Which of 13 crystals that contain silicon has a minimum direct gap of 1.787 eV, within 0.200 eV? This is found by calculations with PBE in VASP, one candidate at a time. For the structures, an earlier relaxation with PBEsol was used.

The mean atomic mass of each candidate is available beforehand. It is shown here.

\begin{tabular}{lr}
\hline
candidate & mean atomic mass (u) \\
\hline
SiO2 (P4\_32\_12) & 20.03 \\
Mg2SiO4 (P-3m1) & 20.10 \\
WSiO5 (I4mm) & 41.70 \\
MgSiO3 (C2/m) & 20.08 \\
BaAl2Si2O8 (P-3) & 28.88 \\
GeSiC2 (R3m) & 31.18 \\
Sc2Si2O7 (C2/m) & 23.46 \\
Si2C3 (R3m) & 18.44 \\
SiGe (Imm2) & 50.36 \\
SiO2 (C2) & 20.03 \\
Si2GeN4 (P1) & 26.40 \\
K2Si2O5 (I4\_1/a) & 23.82 \\
SiGeO4 (C2/m) & 27.45 \\
\hline
\end{tabular}

Earlier results are available for crystals that contain silicon. They show that those with a higher mean atomic mass mostly have a smaller minimum direct gap, and the candidates are chosen accordingly.

The search begins with K2Si2O5. It gives 4.544 eV. Too high a value is found. Next comes WSiO5, whose mean atomic mass is higher, at 41.70 u. The result is 1.743 eV. This crystal is accordingly the one looked for, and no further crystals are examined.